# Finding the pressure that gives ZrHfO4 (Pc) the wanted band gap

The question here is at which pressure the band gap of ZrHfO4 (Pc) reaches 3.92 eV, within 0.03 eV. We answer it with PBEsol calculations in Quantum ESPRESSO. Only a fixed set of settings is available for runs, namely 0, 4, 8, 12 and 16 GPa.

The first run, at 0 GPa, gives 3.79 eV. The first run already used the setting at one end of the range, and the result came out too low. That leaves only the settings on one side, so the next run uses 4 GPa, which gives 3.92 eV. This is close enough to the target of 3.92 eV, which ends the search after two runs.